We asked at which biaxial strain in the (100) plane the band gap of Al2GaIn2P5 (Cm) reaches 1.383 eV, to within 0.020 eV, and answered this with PBEsol calculations in VASP 6.6.1. Runs could be performed only at 0, +0.75, +1.5 and +2.25 %.

At 0 %, the first calculation yields 1.464 eV.

Because the first run was made at an extreme setting and its value came out too high, the search can move in one direction only. With +1.5 %, the result is 1.414 eV.

A straight line through the last two runs reaches the target at about +2.43 %. The nearest available setting is +2.25 %, which gives 1.337 eV.

The search ends without a setting that satisfies the tolerance. Although the target of 1.383 eV falls between the results at +1.5 % and +2.25 %, both miss it by more than the tolerance. The nearer result is that of +1.5 %, at 1.414 eV, and interpolating linearly gives about +1.80 %.